A crystal with a maximum zone-centre phonon frequency without LO shift of 553.24 cm⁻¹ within 40.00 cm⁻¹ is sought among 11 crystals that contain boron. The calculations, performed one candidate at a time, employ PET-OMat-S+D3(BJ) in UPET 0.3.1.

Previously calculated values of the mean nearest-neighbour distance are available for all candidates and are reported in the table that follows.

```
candidate,mean nearest-neighbour distance (Å)
AlB7As8 (Imm2),1.981
Ga3BSbAs3 (Cm),2.309
ScB7N8 (Cmm2),1.484
LiGeBS4 (I-4),2.035
AlB5SbN5 (Cm),1.555
BP (wurtzite),1.947
AlB5AsN5 (Cm),1.533
B3As3N8 (Pm),1.647
InBAsN (Amm2),1.730
AlB5PN5 (Cm),1.521
GaB5P3N3 (Amm2),1.618
```

Earlier results for crystals that contain boron show that those with a larger mean nearest-neighbour distance mostly have a lower maximum zone-centre phonon frequency without LO shift. This tendency guides the choice of candidates.

We begin with AlB7As8, for which the maximum zone-centre phonon frequency without LO shift comes out as 971.32 cm⁻¹. This result is too high, so a crystal with a larger mean nearest-neighbour distance is chosen next: Ga3BSbAs3, with a mean nearest-neighbour distance of 2.309 Å. It gives 547.16 cm⁻¹. This crystal is therefore the one sought, and the search ends after two runs.